My aim was a crystal with an electron affinity of 3.62 eV, within 0.04 eV, chosen from 11 films with (100) faces. I calculated each candidate's electron affinity in turn with PBE in GPAW 26.7.0.

The table below lists the band gap for every candidate, taken from earlier calculations.

| candidate | crystal structure | film | band gap (eV) |
|---|---|---|---|
| Ge3Sn2(100) | C2/m | 12.5 Å, H-capped | 0.23 |
| Hg5Te3Se2(100) | C2 | 15.4 Å | 0.50 |
| MgCu2O3(100) | Pmmn | 8.1 Å | 0.16 |
| TiSnPb2O6(100) | I4/m | 11.4 Å | 2.00 |
| ZnHg2Te2Se(100) | I-4m2 | 6.7 Å | 0.85 |
| Li3PS4(100) | I-42m | 8.4 Å | 1.89 |
| Zn4CdTe4S(100) | Imm2 | 8.7 Å | 1.78 |
| PbSbBrO2(100) | I4mm | 7.9 Å | 1.97 |
| SrZnPF(100) | P4/nmm | 4.0 Å | 1.27 |
| Ge5C(100) | Imm2 | 3.8 Å | 0.74 |
| YTaO4(100) | P2_1 | 15.5 Å | 3.01 |

Earlier results offer a useful hint for films with (100) faces. Those with a larger band gap mostly have a smaller electron affinity, so I chose with that in mind.

The search opens with MgCu2O3(100), whose electron affinity turns out to be 4.46 eV.

The value is too high, so the next candidate has a larger band gap: Zn4CdTe4S(100), at 1.78 eV, giving 3.63 eV.

This crystal fits the target of 3.62 eV, and I stopped there after two runs.